Which of 10 crystals that contain carbon has a transverse speed of sound of 2.74 km/s, to within 0.08 km/s? Each candidate is calculated in turn with PET-OMat-S in UPET.

The candidates are listed below with their mean atomic mass, which is already known.

| candidate | structure | mean atomic mass (u) |
|---|---|---|
| Si3Sn4C | Pmm2 | 71 |
| Ti3VWC5 | R3m | 44 |
| HfNb4C2N3 | R3m | 62 |
| Ta7NbC2N2 | Pm | 118 |
| Ta8NbWC10 | P2/m | 92 |
| Ta2MoCN2 | P-6m2 | 83 |
| YNbC2 | R-3m | 51 |
| TaSiC2 | R3m | 58 |
| SiSn3C4 | P-43m | 54 |
| Ti6CrSiC4 | P-6m2 | 35 |

Earlier results for crystals that contain carbon show that those with a higher mean atomic mass mostly have a lower transverse speed of sound, which guides the choice of candidate. The search starts with YNbC2, which gives 4.64 km/s. Too high, so Ta7NbC2N2 is chosen next for its higher mean atomic mass of 118 u. Its result is 2.72 km/s. That matches the target of 2.74 km/s, and the search stops after two runs.